Finding the share of Pb replaced by Sr that gives CsPbCl3 (cubic perovskite) a set density

Using PBEsol in the unnamed plane-wave code, we searched for the share of Pb replaced by Sr giving a density of 3.1 g/cm³ for CsPbCl3 (cubic perovskite), to within 0.1 g/cm³. Only the settings 0, 33.3, 66.7 and 100 % were accessible to the calculations.

The search began at 33.3 %, with a result of 3.8 g/cm³. The value was above the target, and the direction was not yet known, so we tried 66.7 % next. This gave 3.4 g/cm³. A straight line through the last two runs reached the target at about 92 %. The nearest available setting was 100 %, which gave 3.1 g/cm³. This was within the tolerance, and the search ended after three runs.